## Films that contain germanium screened for a given work function

This search went through 13 films that contain germanium to find one with a work function of 5.9 eV, within 0.1 eV, with the work function obtained for each candidate in turn from PBE calculations in CP2K. We started from the mean nearest-neighbour distance of the candidates, which earlier calculations had already provided, as given below.

```
candidate          crystal structure                     film  mean nearest-neighbour distance (Å)
Ir2GeO6(001)                       –  10 Å, Ge at the surface                               1.8836
SiGeSn2(010)                       –   8 Å, Sn at the surface                               2.6030
Ni2SiGe(001)                       –  12 Å, Ge at the surface                               2.3136
Pd2SiGe(001)                    P2_1                   10.7 Å                               2.4648
TiSiGe(010)                        –   9 Å, Ge at the surface                               2.6075
Si4GeC(11-20)                   P3m1                    5.5 Å                               2.1134
NbGe2(001)                    I4/mmm                   12.7 Å                               2.7010
Ta3Si3GeSn2(001)                   –  13 Å, Sn at the surface                               2.6526
PdPtGe2(010)                  Pmn2_1                    5.8 Å                               2.5327
NiPtSiGe(110)                   P4mm                    9.4 Å                               2.4284
Si3Ge3Sn2Pb4(010)                  –   8 Å, Pb at the surface                               2.6225
TaGe2(0001)                   P6_222                    6.7 Å                               2.6583
AlMoGe(001)                        –   8 Å, Al at the surface                               2.6532
```

Earlier results for films that contain germanium showed that those with a larger mean nearest-neighbour distance mostly had a smaller work function, and this guided the choice of candidates.

The calculation for the first candidate, Ni2SiGe(001), gave 4.5 eV.

Since the value was too low, the next candidate had a smaller mean nearest-neighbour distance. This was Ir2GeO6(001), with a mean nearest-neighbour distance of 1.8836 Å, and it gave 5.9 eV.

This was the crystal we had been looking for, and the search ended there.